Exercise: the thickness of a film with (010) faces that gives GaInAsP (Pm) a chosen ionisation energy

Problem: for GaInAsP (Pm), which thickness of a film with (010) faces brings the ionisation energy to 5.123 eV within 0.010 eV? Each trial is a PBE calculation in GPAW 26.7.0. All crystal structures had first been relaxed with PBEsol. The available settings are limited to 6.1, 10.2, 14.2 and 18.3 Å.

Start at 10.2 Å: the result is 4.982 eV. This is too low, and one run cannot show which way to go, so a second run is made at 14.2 Å. It gives 4.946 eV.

That went the wrong way, so the next setting is 6.1 Å, across from the earlier runs. It yields 5.118 eV. Close enough to 5.123 eV, within the tolerance. Done.